The search covers 9 films that contain chlorine for an ionisation energy of 7.1 eV ± 0.1 eV. Each candidate is calculated separately with LDA in GPAW.

The candidates and their mean nearest-neighbour distances, from earlier calculations:

| candidate | crystal structure | film | mean nearest-neighbour distance (Å) |
|---|---|---|---|
| TiBrCl(100) | P4/nmm | 11.0 Å | 2.533 |
| Cs2GeCl6(111) | Fm-3m | 22.8 Å | 2.558 |
| Cs2SnCl6(111) | Fm-3m | 17.3 Å | 2.670 |
| NaTiAsCl(11-20) | R3m | 7.0 Å | 2.565 |
| RbKCl2(110) | P4/mmm | 12.5 Å | 3.065 |
| CsICl2(11-20) | R-3m | 9.0 Å | 2.764 |
| CsLiGeCl6(111) | – | 11 Å, Li at the surface | 2.426 |
| LiCl(110) | rock salt | 16.1 Å | 2.428 |
| CsAgGeCl6(111) | – | 11 Å, Ag at the surface | 2.434 |

For films that contain chlorine, earlier results link a larger mean nearest-neighbour distance to a lower ionisation energy in most cases. This trend guides which candidate comes next.

1. Candidate one, NaTiAsCl(11-20), yields 3.4 eV.
2. To raise the value, CsLiGeCl6(111) (mean nearest-neighbour distance 2.426 Å, so smaller) is tried: 7.8 eV.
3. A straight line through the last two results puts the target at a mean nearest-neighbour distance of about 2.448 Å. Closest among those left is CsAgGeCl6(111) (2.434 Å), which gives 7.4 eV.
4. The value is too high. TiBrCl(100), whose mean nearest-neighbour distance is larger at 2.533 Å, gives 4.1 eV.

The search rule, applied to the data collected, narrows the required mean nearest-neighbour distance to between 2.434 Å and 2.533 Å. None of the candidates still untested lies inside these limits. CsAgGeCl6(111) came closest, with 7.4 eV. The search is therefore stopped without a crystal that meets the target of 7.1 eV.